Among 9 crystals of space group I-4, one is sought whose band gap equals 0.8 eV within 0.1 eV. The candidates are calculated one after the other with PBEsol in GPAW. The structures entering these calculations were taken from an earlier relaxation with r2SCAN.

The following table gives the mean atomic mass of all candidates, as known beforehand.

| candidate | mean atomic mass (u) |
|---|---|
| Al2CuAuS4 | 55.3 |
| Ga2CuAuS4 | 66.0 |
| Be2SiSnP4 | 36.1 |
| In2CuAuS4 | 77.3 |
| HfZnCu2S4 | 62.4 |
| CuAg2PSe4 | 78.3 |
| MoSnS4 | 57.1 |
| Be2GeSnAs4 | 63.6 |
| TiSnS4 | 49.1 |

Among crystals of space group I-4, the band gap has in earlier results mostly fallen as the mean atomic mass rises, and the search is guided accordingly.

The first candidate is MoSnS4, whose band gap comes out as 0.2 eV. The result lies below the target. The next choice is therefore Be2SiSnP4, whose mean atomic mass of 36.1 u is lower. Its result is 0.9 eV. This lies within the tolerance, and the crystal is accordingly the one sought.